We have 13 silver-doped crystals and want one with a maximum gap near the Fermi level of 2.82 eV, give or take 0.08 eV. The maximum gap near the Fermi level is calculated with PBE, using the unnamed plane-wave code, for one crystal at a time.

The table below lists the change in volume per atom of each candidate, taken from earlier calculations.

| candidate | crystal structure | defect | change in volume (%) |
|---|---|---|---|
| CdSnPb4Te6 | P-3m1 | Ag-doped, cell of 36 atoms | -1.919 |
| Pb6Te2SeS3 | P2/m | Ag-doped, cell of 24 atoms | -1.414 |
| CdSO4 | Pmn2_1 | Ag-doped, cell of 24 atoms | 0.304 |
| GaCd2CuS4 | I-42m | Ag-doped, cell of 40 atoms | 1.416 |
| Zn2SiSnO6 | R3 | Ag-doped, cell of 40 atoms | 2.655 |
| TiO2 | P4_2/mnm | Ag-doped, cell of 48 atoms | 1.236 |
| MgZnO2 | P-4m2 | Ag-doped, cell of 32 atoms | 1.713 |
| CdS | wurtzite | Ag-doped, cell of 36 atoms | -0.510 |
| MgZn5O6 | Cm | Ag-doped, cell of 36 atoms | 1.591 |
| ZnHg2Te3 | C2 | Ag-doped, cell of 24 atoms | -3.444 |
| MgGeO3 | R-3 | Ag-doped, cell of 40 atoms | 2.200 |
| AlInHgSe2S2 | C2 | Ag-doped, cell of 35 atoms | -0.450 |
| KZnF3 | cubic perovskite | Ag-doped, cell of 40 atoms | 2.930 |

For silver-doped crystals, earlier results give a useful rule: the change in volume per atom and the maximum gap near the Fermi level mostly rise together, so a larger change in volume per atom points to a larger maximum gap near the Fermi level. We let this guide the search. The search starts at Ag-doped TiO2, and the maximum gap near the Fermi level we obtain is 1.14 eV. We fell short, so next comes Ag-doped KZnF3, whose change in volume per atom of 2.930 % is larger. Its result is 2.82 eV. This crystal is the one we were looking for, since its result lies within the tolerance of the target.